### Picking a crystal by its band gap among crystals that contain zirconium

The task: find, among 11 crystals that contain zirconium, a crystal whose band gap is 0.823 eV within 0.100 eV. We run vdW-DF-cx in SIESTA 5.4.2, one candidate at a time.

We already have the formation energy for all candidates from earlier calculations. Here they are.

```
candidate     structure  formation energy (eV/atom)
Zr2TiTa2Se10       P3m1                     −1.1055
Ba3ZrSn2O9       P4/mmm                     −2.9128
ZrTiSn2Se8         P2/m                     −0.8021
ZrSiC2              R3m                     −0.0189
ZrTaTe4            P2/m                     −0.5869
ZrHfO4           P2_1/c                     −3.6608
ZrTi3N4Cl4         Cmm2                     −1.9836
ZrHfO4             R-3m                     −3.6895
ZrPCl             P-4m2                     −1.0271
ZrTa3Si3Ge           Pm                     −0.4576
ZrTa2C3            C2/c                     −0.8665
```

The choice follows a trend seen for crystals that contain zirconium. Earlier results show that a higher formation energy mostly comes with a smaller band gap.

The first candidate is ZrHfO4 (P2_1/c), and its band gap comes out as 3.591 eV.

Since that is too high, we choose ZrTa2C3, with a higher formation energy of −0.8665 eV/atom, and obtain 0.000 eV.

Drawing a line through the last two points, the target sits near a formation energy of −1.5069 eV/atom. Zr2TiTa2Se10 comes closest with −1.1055 eV/atom and gives 0.000 eV.

That is too low, so the next pick has a lower formation energy: ZrTi3N4Cl4, at −1.9836 eV/atom. It gives 0.801 eV.

This is the crystal we were after, found after four runs.